The task is to find the biaxial strain in the (0001) plane at which MgS (P6_3mc) has a mean nearest-neighbour distance of 2.4480 Å. A result within 0.0020 Å counts. We use PET-OMat-S in UPET 0.3.1. We can only run the calculation at a fixed set of settings. These are -2, -1, 0, +1 and +2 %.

We start at 0 %. The result is 2.4647 Å. Physics tells us that stretching a crystal usually moves its atoms apart. The value is too high, so we step to -1 %. The result is 2.4541 Å. Draw a straight line through the last two runs. It reaches the target at about -1.6 %. The nearest available setting is -2 %. It gives 2.4428 Å. None of the settings gives a result within the tolerance. The target of 2.4480 Å is bracketed by the neighbours -2 % and -1 %. Of these, -2 % comes closest, with 2.4428 Å. If we join the two results by a straight line, the target sits at about -1.5 %.

Below, each run appears once, in the order in which it was made.

| strain (%) | mean nearest-neighbour distance (Å) |
|---|---|
| 0 | 2.4647 |
| -1 | 2.4541 |
| -2 | 2.4428 |